## Locating the pressure at which CsSnI2Cl (P4/mmm) attains a required density

To identify the pressure giving a density of 4.137 g/cm³ (tolerance 0.030 g/cm³) for CsSnI2Cl (P4/mmm), we performed PBE calculations in CP2K 2026.2 at several settings. Runs are available at 0, 1, 2 and 4 GPa and at no other settings.

The initial setting of 4 GPa results in 4.623 g/cm³. The current value is too high. As pressure raises the density, the appropriate next setting is 2 GPa, and this yields 4.325 g/cm³. A straight line through the last two runs reaches the target at about 0.7 GPa. The nearest available setting is 1 GPa, which gives 4.148 g/cm³. This lies within the tolerance, and the search ends here.

For completeness, the calculations are collected in the following table in chronological order.

<table>
<tr><th>pressure (GPa)</th><th>density (g/cm³)</th></tr>
<tr><td>4</td><td>4.623</td></tr>
<tr><td>2</td><td>4.325</td></tr>
<tr><td>1</td><td>4.148</td></tr>
</table>